Goal: the biaxial strain in the (0001) plane at which the maximum atomic spin moment of InFeO3 (P6_3/mmc) reaches 2.444 μB, within 0.010 μB. Calculations with PBEsol in VASP 6.6.1 answer this. Runs are possible only at -3, -2, -1 and 0 %.

At −2 %, the first run gives 2.294 μB. Too low. One point gives no direction, so the second run is at −3 %, giving 2.223 μB. The last two runs, joined by a straight line, point to about +0.1 %. The nearest setting available is 0 %, which gives 2.446 μB. This is within tolerance of the target, so the search ends.